Problem: which of 10 crystals of space group P2_1 has a Young's modulus of 185 GPa within 7 GPa? The Young's modulus is calculated one candidate at a time with PET-OMat-S in UPET. The mean nearest-neighbour distance of each candidate is known from earlier calculations and is listed below.

```
candidate,mean nearest-neighbour distance (Å)
Al2CoCu,2.417
WTeO6,1.921
Pt2Bi3P,2.598
Pd2Sb2PBr,2.566
FePtSi2,2.385
Ba2SnPbS4,2.804
CoRuSiGe,2.355
LiAgSe,2.671
AlInAg2Se4,2.490
CoPdSi2,2.400
```

The choice is guided by earlier results for crystals of space group P2_1, in which a larger mean nearest-neighbour distance was mostly accompanied by a lower Young's modulus. The first run, on Pt2Bi3P, yields 70 GPa. The value is below the target, which calls for a smaller mean nearest-neighbour distance. FePtSi2, at 2.385 Å, gives 159 GPa. A straight line through the last two results puts the target at a mean nearest-neighbour distance of about 2.323 Å. Of the crystals left, CoRuSiGe comes nearest, with 2.355 Å, and gives 200 GPa. The closest result, 200 GPa, belongs to CoRuSiGe. According to the results and the rule that guided the search, the wanted crystal should have a mean nearest-neighbour distance of at least 2.355 Å and at most 2.385 Å. Since no untried candidate lies in this range, the search ends here, after three runs.